I want to find the strain along [010] under uniaxial stress at which the uniaxial stress of Ti2S3O (Amm2) reaches -2.61 GPa, within 0.30 GPa, using PBEsol calculations in VASP 6.6.1. My runs have to be done at one of -1.6, -0.8, +0.8 and +1.6 %.

The first run, at +1.6 %, gives 3.10 GPa. So far the result is too high. I know that more stretching needs more tensile stress, so the next setting to try was +0.8 %. It gave 1.60 GPa.

The linear estimate from the last two runs is about -1.45 %. I used -1.6 %, the closest setting, and got -3.34 GPa. The results at -1.6 % and +0.8 % bracket the target. I ran -0.8 % between them and got -1.63 GPa. No setting hits the target. -1.6 % and -0.8 % are neighbours, and -2.61 GPa lies between their results, but neither is within tolerance. The closest is -1.6 % with -3.34 GPa. A straight line between the two reaches -2.61 GPa at about -1.26 %.

All runs from this entry, in the order I carried them out, are in the table below.

| strain (%) | uniaxial stress (GPa) |
|---|---|
| 1.6 | 3.10 |
| 0.8 | 1.60 |
| -1.6 | -3.34 |
| -0.8 | -1.63 |